At which biaxial strain in the (100) plane does the minimum direct gap of YNbO4 (P2_1) reach 4.887 eV, within 0.020 eV? Calculations with GLLB-SC in GPAW 26.7.0 answer this. The atomic positions and cell shapes are relaxed beforehand with PBEsol. Only the settings -2.4, -1.6, -0.8 and 0 % are available for calculation.

At 0 %, the calculation returns 5.120 eV. The search starts at an extreme setting, and the value there is too high. That leaves only one direction to go. Setting -0.8 % comes next and yields 5.058 eV.

A straight line through the last two runs reaches the target at about -3.01 %. The nearest available setting is -2.4 %, and it gives 4.838 eV. With -2.4 % and -0.8 % on either side of the target, we choose -1.6 % between them and obtain 4.958 eV. The target of 4.887 eV lies between the results for -2.4 % and -1.6 %, two neighbouring settings, yet neither result falls within the tolerance. The closer one is -2.4 %, with 4.838 eV. A straight line between the two results reaches the target at about -2.07 %.